Which of the 10 crystals that contain aluminium reaches a minimum direct gap of 6.46 eV, within 0.10 eV? To answer this, GLLB-SC calculations in GPAW 26.7.0 are run for one candidate at a time. All calculations start from structures previously relaxed with LDA. Each candidate's mean atomic mass, known beforehand, appears in the table below.

| candidate | structure | mean atomic mass (u) |
|---|---|---|
| Al2InBAs4 | Pm | 59.91 |
| ScAl5N6 | R3 | 21.99 |
| AlGa3Sb4 | Amm2 | 90.40 |
| Ga3AlN4 | P3m1 | 36.52 |
| YAlGa2N4 | Pm | 38.92 |
| Al2InP3 | I-4m2 | 43.62 |
| Al2AsP | P-4m2 | 39.96 |
| AlP | zinc blende | 28.98 |
| NbAlO4 | Cmmm | 30.65 |
| GaAlP2 | P-4m2 | 39.66 |

Among crystals that contain aluminium, a higher mean atomic mass has mostly gone with a smaller minimum direct gap in earlier results. The choice of candidates follows this trend.

Starting with GaAlP2, the calculation gives 2.59 eV.

The value lies below the target, so the search turns to a lower mean atomic mass and takes ScAl5N6, at 21.99 u. This gives 6.41 eV.

That value lies close enough to 6.46 eV, and this crystal ends the search after two runs.